At which number of layers does the electron affinity of WS2 (P6_3/mmc) reach 3.986 eV, within 0.010 eV? Calculations with PBEsol in CP2K are used to find out. The geometries come from an earlier relaxation with rev-vdW-DF2. No setting other than 1, 2, 3 and 5 layers is available for a run.

The first run, at 5 layers, gives 4.136 eV.

A value too high at the extreme setting leaves settings on one side only. Of these, 2 layers comes next. Its result is 3.980 eV. This is within the tolerance, and the search ends.